# A target maximum zone-centre phonon frequency without LO shift among crystals that contain zinc

This section looks for a crystal among 12 crystals that contain zinc whose maximum zone-centre phonon frequency without LO shift is 323.0 cm⁻¹, give or take 30.0 cm⁻¹. Candidates are calculated one by one with SevenNet-l3i5 in SevenNet 0.13.0. The candidates and their known mean atomic mass are as follows.

```
candidate,mean atomic mass (u)
ErZnPb (half-Heusler),146.61
ZnCdCuO3 (P3m1),48.22
Zn2CdHg3Te6 (P3m1),134.21
Zn3Hg2O5 (R3m),67.73
MgZnHg3Te5 (Cm),132.95
ZnSiSbP (I2_12_12_1),61.55
Zn3SiO5 (R3m),33.80
Zn2SbAsO7 (C2/m),39.95
Na2ZnGeO4 (C2/m),31.00
MnZn (CsCl type),60.16
MgZn3Cu2O6 (R3),36.96
ZnAl6SnN8 (Pm),28.63
```

The choice is guided by earlier results for crystals that contain zinc: those whose mean atomic mass is higher mostly have a maximum zone-centre phonon frequency without LO shift that is lower.

The search opens with Zn2CdHg3Te6, and its maximum zone-centre phonon frequency without LO shift is 154.1 cm⁻¹.

With the result below the target, we try MgZnHg3Te5, whose mean atomic mass of 132.95 u is lower. Its result is 231.1 cm⁻¹.

That is too low, so we turn to a crystal with a lower mean atomic mass: Zn3Hg2O5, whose mean atomic mass is 67.73 u. It gives 539.4 cm⁻¹.

Taken together, the results and the rule behind the search suggest that the wanted crystal has a mean atomic mass somewhere between 67.73 u and 132.95 u. Among the candidates not yet tried, there is none in that range, and so the search closes without a match. Of everything computed, MgZnHg3Te5's 231.1 cm⁻¹ came nearest.